# Finding a crystal with a given maximum zone-centre phonon frequency without LO shift among crystals that contain calcium

Among 12 crystals that contain calcium, we looked for a maximum zone-centre phonon frequency without LO shift of 199 cm⁻¹, within 20 cm⁻¹. The maximum zone-centre phonon frequency without LO shift was computed with SevenNet-0 in SevenNet for one candidate at a time.

Earlier calculations give the mean nearest-neighbour distance of every candidate. These values are listed below.

| candidate | structure | mean nearest-neighbour distance (Å) |
|---|---|---|
| Ba2Ca2Zn3HgO8 | P4/mmm | 2.1704 |
| SrCa6Pb | P4/mmm | 3.6408 |
| Ca3BiPO8 | R3m | 1.8945 |
| BaCaHf2O6 | Pmm2 | 2.1721 |
| Ca2VRhO6 | P4/mmm | 2.0753 |
| CaZrNbPbO6 | F-43m | 2.2160 |
| Ca2NbO4 | I4/mmm | 2.0799 |
| Ca2VCoO6 | P4/mmm | 2.0131 |
| Ba2CaHf3O9 | P-3m1 | 2.2520 |
| RbCaBr3 | cubic perovskite | 3.1072 |
| CaLi4CdGe2 | R-3m | 2.7236 |
| Ca2SbPSe6 | Fm-3m | 2.6904 |

We guided the choice by a trend seen in earlier results for crystals that contain calcium. Those with a larger mean nearest-neighbour distance mostly show a lower maximum zone-centre phonon frequency without LO shift.

The first candidate is Ba2Ca2Zn3HgO8. Its maximum zone-centre phonon frequency without LO shift is 610 cm⁻¹.

To lower the result, we chose RbCaBr3, whose mean nearest-neighbour distance is larger (3.1072 Å). This gives 188 cm⁻¹.

RbCaBr3 gives 188 cm⁻¹, which meets the target of 199 cm⁻¹. In total we made two runs.